# Tuning the volume per atom of ZrHfN (Cmmm) by biaxial strain in the (100) plane

At which biaxial strain in the (100) plane does ZrHfN (Cmmm) have a volume per atom of 15.6 Å³, to within 0.1 Å³? We address this with PBE calculations in VASP. The set of possible settings was limited to -3.6, -2.4, -1.2 and 0 %.

The starting point is 0 %. It gives 15.8 Å³. The result so far is too high. It is known that stretching a crystal usually gives it more volume. The next run therefore uses −1.2 %. It gives 15.6 Å³. The result is within the tolerance. No further runs are needed.